The electron affinity across films with (0001) faces and how to hit a target

The aim here is to find, among 10 films with (0001) faces, one with an electron affinity of 4.824 eV to within 0.100 eV. Each candidate is calculated in turn using LDA in SIESTA.

Each candidate's mean nearest-neighbour distance has been calculated before, and the values are gathered here.

| candidate | crystal structure | film | mean nearest-neighbour distance (Å) |
|---|---|---|---|
| Mg3Zn2O5(0001) | – | 11 Å, Zn at the surface | 2.0339 |
| GeO2(0001) | P3_121 | 9.4 Å | 1.7525 |
| Sb(0001) | R-3m | 3.7 Å | 2.9334 |
| Ge5S4O6(0001) | – | 10 Å, S at the surface | 1.8850 |
| Ge5Se4O6(0001) | – | 10 Å, Se at the surface | 1.9526 |
| Si3N4(0001) | P6_3/m | 5.8 Å | 1.6593 |
| In2O3(0001) | R-3c | 4.9 Å | 2.0293 |
| MgO(0001) | – | 11 Å, Mg at the surface | 2.0339 |
| Na3P(0001) | P6_3/mmc | 17.5 Å | 2.8291 |
| Na3Bi(0001) | P6_3/mmc | 14.4 Å | 3.0864 |

For films with (0001) faces, a larger mean nearest-neighbour distance has mostly gone along with a smaller electron affinity in earlier results. That trend guides which candidate to try.

Our first calculation, for Ge5Se4O6(0001), yields 5.545 eV.

The last result is too high, which points to a crystal with a larger mean nearest-neighbour distance. For Mg3Zn2O5(0001), with 2.0339 Å, we get 3.952 eV.

The last result is too low, which points to a crystal with a smaller mean nearest-neighbour distance. For In2O3(0001), with 2.0293 Å, we get 4.679 eV.

Taken together, the results and the rule behind the search suggest that the wanted crystal has a mean nearest-neighbour distance somewhere between 1.9526 Å and 2.0293 Å. Among the candidates not yet tried, there is none in that range, and so the search closes without a match. Of everything computed, In2O3(0001)'s 4.679 eV came nearest.